# A target lattice parameter b for Zr4HfN5 (Immm) and the share of Zr replaced by Ti that yields it

The task is to find the share of Zr replaced by Ti at which Zr4HfN5 (Immm) has a lattice parameter b of 4.5370 Å. A deviation of 0.0100 Å is allowed. Each run uses PBEsol in VASP. The calculations can be done only at 0, 25, 50, 75 and 100 %.

The first run is at 100 %. It gives 4.2787 Å.

The first run sits at one end of the available settings. Its value is too low. Settings on one side remain to be tried. Next comes 50 %, with a result of 4.4256 Å.

The step went in the right direction. It was not large enough. At 25 % we get 4.4877 Å.

Draw a straight line through the last two results. It meets the target near 5 %. The closest setting we can use is 0 %, which gives 4.5396 Å.

The result agrees with 4.5370 Å within the tolerance. The search ends after four runs.